Which of 10 crystals that contain gallium has a minimum direct gap of 2.7 eV, within 0.1 eV? The minimum direct gap is calculated with WC in FLEUR, one candidate at a time. Geometries come from an earlier relaxation with LDA. The mean atomic mass of each candidate, known beforehand, is listed below.

```
candidate          mean atomic mass (u)
GaAlN2 (P-4m2)                       31
Ga3AlN4 (P3m1)                       37
GaAlSb2 (P-4m2)                      85
LiGaO2 (P6_3/mmc)                    27
AlGaIn2O6 (P-6m2)                    42
Ga2CS (P3m1)                         46
ScGa5N6 (P3m1)                       40
YGa5N6 (P3m1)                        43
NaGaF4 (R-3m)                        28
Ga5InN6 (P3m1)                       46
```

Guide for the choice: in earlier results for crystals that contain gallium, the minimum direct gap was mostly smaller where the mean atomic mass was higher. First run: LiGaO2, giving 3.1 eV. The value exceeds the target, so the next candidate has a higher mean atomic mass. GaAlN2, at 31 u, gives 2.9 eV. The linear estimate is a mean atomic mass of about 35 u. Of the remaining candidates, Ga3AlN4 comes closest with 37 u, and it gives 2.4 eV. The search stops here. To reach the target of 2.7 eV, the crystal should have a mean atomic mass between 31 u and 37 u. No untried candidate lies in this window. The nearest value came from GaAlN2: 2.9 eV.